## Which of the crystals that contain germanium has the wanted minimum direct gap

Using BLYP in VASP, candidates from 8 crystals that contain germanium are calculated one after the other until one has a minimum direct gap within 0.1 eV of 3.0 eV.

Known mean nearest-neighbour distances of the candidates, taken from earlier calculations:

```
candidate    structure  mean nearest-neighbour distance (Å)
SiGe       zinc blende                                2.471
SiGe              Pmma                                2.448
Si2GeO6           C222                                1.645
SiGe              P3m1                                2.455
HfGeO4            Cmmm                                1.984
GeO2            rutile                                1.920
TiGe2SnO6       P4/mmm                                2.148
GeSiC2             R3m                                1.934
```

Previous data on crystals that contain germanium link a larger mean nearest-neighbour distance to a smaller minimum direct gap in most cases, and that steers which candidate comes next. Starting with HfGeO4, the result is 1.4 eV. Below target, so the next pick is Si2GeO6, whose mean nearest-neighbour distance, 1.645 Å, is smaller. Result: 4.3 eV. With the value too high, GeSiC2 comes next for its larger mean nearest-neighbour distance of 1.934 Å, and it gives 3.0 eV. Close enough to 3.0 eV. This crystal is the one, found after three runs.